Search over biaxial strain in the (001) plane for CsF (rock salt): the band gap should come to 4.97 eV within 0.02 eV. Calculations: PBEsol, VASP 6.6.1. Only the settings 0, +1.5, +3 and +4.5 % are open for runs.

The first run, at 0 %, gives 5.36 eV. First run at an extreme setting: the value is too high. All remaining settings lie on one side of it. Next is +1.5 %, with a result of 5.23 eV. The last two points put the target near +4.5 % on a straight line. Run at +4.5 %, the nearest available, gives 4.97 eV. This meets the target within the tolerance, and no further runs are needed.